Search for the share of Ge replaced by C that brings the bulk modulus of Ge (diamond) to 175.6 GPa, within 20.0 GPa, using r2SCAN calculations in the unnamed plane-wave code. We are restricted to 0, 25, 50, 87.5 and 100 %. Any other setting cannot be run.

Began at 0 % and got 71.0 GPa. A value below the target at the end of the range leaves only one direction open. The run with 50 % comes next and gives 189.5 GPa. The run at 50 %, with 189.5 GPa, is close enough to 175.6 GPa. Total: two runs.